The target is a Fermi velocity of 7.783 ×10⁵ m/s, with a tolerance of 0.300 ×10⁵ m/s, among 12 crystals that contain gallium. Each candidate is calculated in turn with PBE in GPAW. Earlier calculations give the mean nearest-neighbour distance for every candidate, as listed here.

| candidate | mean nearest-neighbour distance (Å) |
|---|---|
| TiGaRu2 (P4/mmm) | 2.641 |
| MnGaFePt (F-43m) | 2.593 |
| Ga2AuPd (Heusler) | 2.764 |
| MnGa (P4/mmm) | 2.652 |
| GaCo2Sn (P4/mmm) | 2.593 |
| GaGe (zinc blende) | 2.519 |
| GaHgTeSe (P4/mmm) | 2.930 |
| GaNiCuAg (F-43m) | 2.617 |
| MnGaNiPt (F-43m) | 2.617 |
| GaInPt (half-Heusler) | 2.710 |
| BaGaCu2 (R-3m) | 2.699 |
| GaCuS2 (P3m1) | 2.287 |

Earlier results for crystals that contain gallium show that those with a larger mean nearest-neighbour distance mostly have a higher Fermi velocity. This guides the choice of candidates.

1. A first calculation for GaGe yields a Fermi velocity of 7.219 ×10⁵ m/s.
2. With the result too low, MnGaFePt follows, having a larger mean nearest-neighbour distance of 2.593 Å. It gives 1.846 ×10⁵ m/s.
3. This does not fit the rule of thumb: the result for MnGaFePt is further from the target, showing that mean nearest-neighbour distance alone does not settle it. The search continues. With the result too low, GaHgTeSe follows, having a larger mean nearest-neighbour distance of 2.930 Å. It gives 7.986 ×10⁵ m/s.

That makes it the crystal sought, and the search stops after three runs.